Candidates from crystals of three elements for a required minimum optical phonon frequency

Using PBEsol in the unnamed code, calculate the minimum optical phonon frequency of 13 crystals of three elements one by one until one comes to 117.02 cm⁻¹ within 4.00 cm⁻¹.

Earlier calculations already give the bulk modulus of every candidate. Listed below.

| candidate | structure | bulk modulus (GPa) |
|---|---|---|
| CrMo3N4 | P-6m2 | 378 |
| Ta6CN2 | P-31m | 297 |
| NaCdSi | P4/nmm | 36 |
| YScSb | P4/nmm | 76 |
| CdAg2Au | P-3m1 | 118 |
| TiAlAg | I4mm | 122 |
| Al3Ni2Ru | P4/mmm | 185 |
| HfCu2Se3 | C2/m | 56 |
| AuPtSn8 | C222 | 66 |
| FeCo2Pb | Heusler | 162 |
| Cd4HgSe5 | Imm2 | 52 |
| CaCuO2 | P4/mmm | 135 |
| MgWSe4 | P2/c | 57 |

Past results for crystals of three elements: where the bulk modulus is higher, the minimum optical phonon frequency is mostly higher too. Choosing candidates on that basis.

1. Began with HfCu2Se3 and got 40.45 cm⁻¹.
2. Since the last result is too low, tried Al3Ni2Ru (a higher bulk modulus, 185 GPa) and got 133.65 cm⁻¹.
3. The last two results, joined by a straight line, meet the target at a bulk modulus of about 162 GPa. Of the remaining crystals, FeCo2Pb (162 GPa) is closest. It gives 149.87 cm⁻¹.
4. The result for FeCo2Pb moved away from the target, against the rule of thumb, so bulk modulus is not all that counts. Carrying on. Since the last result is too high, tried YScSb (a lower bulk modulus, 76 GPa) and got 83.96 cm⁻¹.
5. Linear estimate from the last two results: target near a bulk modulus of 119 GPa. Closest remaining candidate is CdAg2Au (118 GPa). Result: 45.99 cm⁻¹.
6. The result for CdAg2Au runs counter to the rule and away from the target, which shows the bulk modulus is not all that matters. The search goes on. Going to a higher bulk modulus because the value is too low: CaCuO2, bulk modulus 135 GPa, result 114.57 cm⁻¹.

Match found: this is the crystal that was looked for. Search closed.